### Finding the biaxial strain in the (100) plane that gives TaReSi (Ima2) the density we want

For TaReSi (Ima2), we look for the biaxial strain in the (100) plane that brings the density to 14.56 g/cm³, within 0.01 g/cm³. Each run uses r2SCAN in VASP. The runs are limited to 0, +0.5, +1 and +1.5 %, and nothing in between.

Our first try is at 0 %, and it comes out at 14.66 g/cm³.

Right now we are too high. Here the physics helps: stretching a crystal usually lowers its density. That points us to +0.5 %, which gives 14.61 g/cm³.

If we draw a straight line through the last two points, it reaches the target near +1.00 %. We run the closest available setting, +1 %, and get 14.56 g/cm³.

That is within the tolerance, so we stop here after three runs.